Search over biaxial strain in its plane for the target minimum direct gap of BiSb3Te2Se4 (single layer)

Runs with PBE in PySCF determine at which biaxial strain in its plane the minimum direct gap of BiSb3Te2Se4 (single layer) equals 0.966 eV, within 0.006 eV. Our setup supports runs at -1.6, -0.8, 0, +0.8 and +1.6 % only.

The first run, at 0 %, gives 1.042 eV.

The value lies above the target. A single run gives no direction, so we try +1.6 % next and obtain 0.963 eV.

The search ends at +1.6 % with 0.963 eV, close enough to 0.966 eV, after two runs.

Interpolated between the runs, exactly 0.966 eV lies at roughly +1.539 %.